Question: which of 9 crystals of space group Fd-3m has a band gap of 2.96 eV, within 0.10 eV? The band gap is calculated one candidate at a time with MS2 in VASP. Geometry relaxation was done separately, with PBEsol.

The table lists the mean atomic mass, known beforehand, for each candidate.

| candidate | mean atomic mass (u) |
|---|---|
| Pb2SeS | 131.4 |
| CdPbTe2 | 143.7 |
| LiGaO2 | 27.2 |
| Sc2Ti2O7 | 27.1 |
| Ge3N4 | 39.1 |
| Yb2Ti2O7 | 50.3 |
| La2Ti2O7 | 44.1 |
| Sc2Sn2O7 | 39.9 |
| Lu2Ti2O7 | 50.7 |

The choice of candidates follows a trend seen earlier for crystals of space group Fd-3m. Those with a higher mean atomic mass mostly have a smaller band gap.

The first candidate is Pb2SeS. Its band gap comes out as 0.34 eV. To bring the value up, La2Ti2O7 is chosen for its lower mean atomic mass (44.1 u). Result: 3.33 eV. A straight line through the last two results puts the target at a mean atomic mass of about 54.9 u. Nearest remaining: Lu2Ti2O7 (50.7 u), which gives 2.97 eV. That is within the tolerance around the target of 2.96 eV, so this crystal is the answer. The search took three runs.